The aim was to find the share of Se replaced by S at which the volume per atom of HfSe2 (CdI2 type) reached 23.210 Å³, within 0.200 Å³. This was determined by calculations with rev-vdW-DF2 in CP2K. No settings other than 0, 16.7, 50, 83.3 and 100 % could be used for the runs.

At 16.7 %, the initial calculation yielded 24.387 Å³. This was higher than the target. A single result did not show in which direction to move, so the calculation was repeated at 50 %, which gave 23.328 Å³. As this was within the tolerance, the search stopped at that point.